The search looked for a minimum direct gap of 3.79 eV, within 0.10 eV, among 8 crystals with the rock-salt structure. Each candidate was calculated in turn in VASP 6.6.1 at the PBE+D3 level. Values of volume per atom from earlier calculations were available for all candidates and are given below.

| candidate | volume per atom (Å³) |
|---|---|
| NaBr | 26.3 |
| NaCl | 22.5 |
| CaS | 22.8 |
| NaI | 32.7 |
| LiF | 8.0 |
| AgCl | 21.0 |
| NaF | 12.4 |
| AlN | 8.3 |

The choice of candidates followed earlier results for crystals with the rock-salt structure, in which a larger volume per atom mostly came with a smaller minimum direct gap.

The search began with NaBr, which gave 4.19 eV. Too high. The search moved to a larger volume per atom and chose NaI, at 32.7 Å³, which gave 3.74 eV. This crystal matched the target of 3.79 eV, and the search was ended after two runs.